The task is to find, among 12 crystals that contain tantalum, a crystal whose density is 8.2 g/cm³, allowing a deviation of 0.3 g/cm³. We calculate the candidates one after another with r2SCAN in VASP.

For every candidate the mean atomic mass is already known, as listed in the following table.

```
candidate    structure  mean atomic mass (u)
Ta3NbC4           Pmmm                    85
Hf2TaC            Imm2                   137
Ta3Al2W3           R32                   144
TaRuN           P4/nmm                    99
TaNbN2            Pmmn                    75
TaSbSe5           I4mm                   100
Ba2YTaO6        P4/mmm                    64
Ti3TaSi2Ge2       Pmmm                    66
LuTaSiGeO8       I-4m2                    49
LuScTa2O8           P2                    59
Ta2Al5Ag        P4/mmm                    76
TaGe         rock salt                   127
```

Among crystals that contain tantalum, a higher mean atomic mass has mostly gone together with a higher density in earlier results. This helps us decide which candidate to try next.

To begin with, we calculate TaNbN2 and find a density of 11.7 g/cm³.

We are above the target, so we look for a lower mean atomic mass. The choice falls on LuTaSiGeO8, with 49 u, which gives 7.2 g/cm³.

From a straight line through the last two results we estimate a mean atomic mass of about 55 u. The best match among the remaining crystals is LuScTa2O8 (59 u), for which we find 8.2 g/cm³.

Since the value lies within the tolerance, this is the crystal we set out to find. In total the search required three runs.